Band gap of Ge2TeSe (Pmn2_1) as a function of biaxial strain in the (010) plane

To locate the biaxial strain in the (010) plane that brings the band gap of Ge2TeSe (Pmn2_1) to 0.5 eV (tolerance 0.1 eV), we carried out a series of evGW0@r2SCAN calculations with VASP 6.6.1. All structures used here were relaxed beforehand with r2SCAN+rVV10. Calculations are available only at the following settings: -1.2, 0, +1.2 and +2.4 %.

The search started at +2.4 % with a result of 1.2 eV.

The first run used the extreme setting and returned a value that was too high. This left settings on a single side of it, of which 0 % was tried next. The result was 0.8 eV.

Drawing a straight line through the two most recent runs gives an estimate of about -1.8 %. The nearest setting available is -1.2 %, which yields 0.5 eV.

This agrees with the target of 0.5 eV within the tolerance, and the search ends after three runs.